**Tuning the band gap of CO2 (rutile) through the pressure**

To see where the band gap of CO2 (rutile) comes to 7.40 eV within 0.03 eV, I varied the pressure and calculated each case with PBEsol+D3(BJ) in GPAW 26.7.0. The crystal structures I started from were relaxed with HSE06+D3. The settings available to me are 0, 0.5, 1, 1.5 and 2 GPa, and nothing in between.

The first calculation was at 2 GPa. It came out at 7.23 eV.

The value from my first run was too low, and that run had used the last setting available in that direction. That left one side only, so I tried 1 GPa and got 7.38 eV.

This is close enough to 7.40 eV, and the search ended with that run.